The task is to find which of 11 crystals of space group I4/mmm has a mean nearest-neighbour distance of 2.76 Å, within 0.03 Å. For this, the mean nearest-neighbour distance of one candidate after another is calculated with r2SCAN, using VASP.

For all candidates, the mean atomic mass is known in advance. It is given in the table below.

| candidate | mean atomic mass (u) |
|---|---|
| Zn4CI4 | 86.8 |
| Hf3Nb2Se10 | 100.7 |
| Hg4Pd5 | 148.3 |
| SrN2 | 38.5 |
| Cd4CI4 | 107.7 |
| InPd3 | 108.5 |
| AlRe2 | 133.1 |
| WGe2 | 109.7 |
| VCu8 | 62.1 |
| Ca2NiN2 | 33.4 |
| InPb4Te5 | 158.2 |

For crystals of space group I4/mmm, the mean atomic mass and the mean nearest-neighbour distance have mostly risen together in earlier results: a higher mean atomic mass went with a larger mean nearest-neighbour distance. The next candidate is chosen on this basis.

The search is started with SrN2. Its mean nearest-neighbour distance comes out as 1.67 Å. This result is too low, so a crystal with a higher mean atomic mass is chosen next: Hg4Pd5, whose mean atomic mass is 148.3 u. It gives 2.78 Å. The target, 2.76 Å, is met within the tolerance, so the search ends with this crystal after two runs.